## The change in volume per atom of Kr (fcc) as a function of pressure: search for the target value

The pressure at which the change in volume per atom of Kr (fcc) reaches -33.4 % within 0.9 % is sought. It is determined by PET-OMat-S+D3(BJ) calculations with UPET 0.3.1. Results can be obtained at 2, 4, 6 and 8 GPa and at no intermediate or additional settings.

A first run is made at 2 GPa, giving -25.0 %. A result above the target was obtained at the very first setting, which lay at one end of the range. Only one direction was therefore left open, and 6 GPa was run next, giving -37.4 %.

A linear estimate from the last two runs puts the target near 4.7 GPa. At 4 GPa, the closest setting available, -32.8 % is obtained. Since the target is reached within the tolerance, the search is complete.